Screening of films with (010) faces that contain oxygen by electron affinity

To find an electron affinity of 6.2 eV within 0.2 eV among 11 films with (010) faces that contain oxygen, the candidates are calculated one by one with LDA in VASP.

The following table reports the band gap of each candidate from earlier calculations.

| candidate | crystal structure | film | band gap (eV) |
|---|---|---|---|
| LaYO3(010) | P2_1/m | 3.7 Å | 3.1 |
| TiSiO4(010) | Cmmm | 6.2 Å | 1.4 |
| Ta2O5(010) | Cmmm | 13.0 Å | 0.9 |
| NbAlO4(010) | Cmmm | 9.7 Å | 1.4 |
| ZrO2(010) | P2_1/c | 7.8 Å | 2.1 |
| V2O5(010) | Pmmn | 17.4 Å | 0.5 |
| Li3Zn2SbO6(010) | C2/m | 4.5 Å | 2.3 |
| LaYSc2O6(010) | Cm | 5.1 Å | 2.7 |
| ZrTi3O8(010) | Cmmm | 9.8 Å | 1.5 |
| ScInCu2O4(010) | C2/m | 8.1 Å | 0.8 |
| Mg4CdO5(010) | Immm | 6.5 Å | 2.3 |

Within films with (010) faces that contain oxygen, earlier results link a larger band gap to a smaller value of electron affinity in most cases. The candidates are chosen accordingly. Starting with Ta2O5(010), the electron affinity is found to be 5.1 eV. This result is too low, so the next candidate has a smaller band gap: V2O5(010), with 0.5 eV. It gives 6.1 eV. With this result the search for a crystal matching 6.2 eV is complete.